Using PBE in VASP 6.6.1, we calculate the band gap of 9 films with (100) faces one by one until one comes within 0.070 eV of 1.024 eV. For each candidate, the mean nearest-neighbour distance is already known from earlier calculations:

| candidate | crystal structure | film | mean nearest-neighbour distance (Å) |
|---|---|---|---|
| ZrGa3(100) | I4/mmm | 3.9 Å | 2.6934 |
| Te5Se(100) | C2 | 5.8 Å | 2.9732 |
| Mg2SiSnN4(100) | I-4 | 4.7 Å | 1.9041 |
| AlGa4SbAs4(100) | Imm2 | 4.1 Å | 2.4515 |
| Cu2AuPdSn2(100) | I4mm | 4.0 Å | 2.6153 |
| LiAgF2(100) | Pmn2_1 | 6.3 Å | 1.9154 |
| AlBiO3(100) | C2/m | 11.8 Å | 1.9663 |
| CuAgAu2Sn2(100) | Immm | 6.1 Å | 2.7320 |
| SrCoNiAs2(100) | I-4m2 | 6.0 Å | 2.4640 |

Among films with (100) faces, a larger mean nearest-neighbour distance has mostly gone together with a smaller band gap in earlier results, which helps guide the choice here.

1. The first candidate is AlBiO3(100), and its band gap comes out as 2.486 eV.
2. The result is above the target, so we move to a larger mean nearest-neighbour distance and try Cu2AuPdSn2(100), at 2.6153 Å. It gives 0.000 eV.
3. From the last two results, a straight line suggests a mean nearest-neighbour distance of about 2.3480 Å. Among the remaining crystals, AlGa4SbAs4(100) with 2.4515 Å is closest. It gives 0.990 eV.

So this crystal matches within the tolerance, and the search stops here.